The task is to find the share of In replaced by Sc at which GaIn3O6 (R3) has a lattice parameter c of 13.9516 Å, to within 0.0100 Å. The calculations use PBEsol in ABINIT 10.8.3. Calculations are available only at the following settings: 0, 33.3, 66.7 and 100 %.

Run one is made at 0 %. It gives 14.2223 Å. The search began at one boundary of the settings, where the value proved too high. Moving to the only side left, it tries 33.3 % and finds 14.2204 Å.

Going on in the same direction, the next calculation is at 66.7 %. It gives 14.1337 Å. The direction was right but the step too short. A run further on, at 100 %, gives 13.9559 Å. This is close enough to 13.9516 Å to stop, after four runs in total.